The aim is to find, among 13 crystals that contain molybdenum, a crystal with a maximum zone-centre phonon frequency without LO shift of 243.68 cm⁻¹, accepted within 20.00 cm⁻¹. Each candidate is calculated separately with SevenNet-l3i5, using SevenNet. The table below lists the volume per atom of each candidate, taken from earlier calculations.

| candidate | volume per atom (Å³) |
|---|---|
| W2MoSi4Ge2 (Imm2) | 14.3 |
| TiMo3N4 (P2/m) | 10.1 |
| TaMoSiC (R3m) | 13.5 |
| Mo2SiC (P-6m2) | 12.7 |
| Al2Mo (CdI2 type) | 15.2 |
| ZrMo3Si8 (C222) | 14.3 |
| ZrCo6Mo (Pmm2) | 12.5 |
| Mo3SiC2 (P6_3/mmc) | 12.1 |
| AlCuWMo (F-43m) | 14.8 |
| TaWMo2 (F-43m) | 16.5 |
| MoN (wurtzite) | 12.0 |
| Cr2MoSn6 (C222) | 20.6 |
| Ti2Cr2MoN5 (R3m) | 9.4 |

In earlier results for crystals that contain molybdenum, the maximum zone-centre phonon frequency without LO shift mostly falls as the volume per atom rises, so that a larger volume per atom goes with a lower maximum zone-centre phonon frequency without LO shift. The candidates are chosen accordingly.

The first crystal to be calculated is Cr2MoSn6, and the result is 165.81 cm⁻¹. The result is below the target. The search therefore moves to a crystal with a smaller volume per atom, TaWMo2 (16.5 Å³), which gives 159.69 cm⁻¹. Contrary to the rule of thumb, TaWMo2 lies further from the target than the previous candidate. This shows that the volume per atom is not the only factor, and the search goes on. To bring the value up, the next candidate should have a smaller volume per atom. The choice is AlCuWMo, at 14.8 Å³, which gives 257.12 cm⁻¹. That meets the target of 243.68 cm⁻¹ within the tolerance, and the search stops after three runs.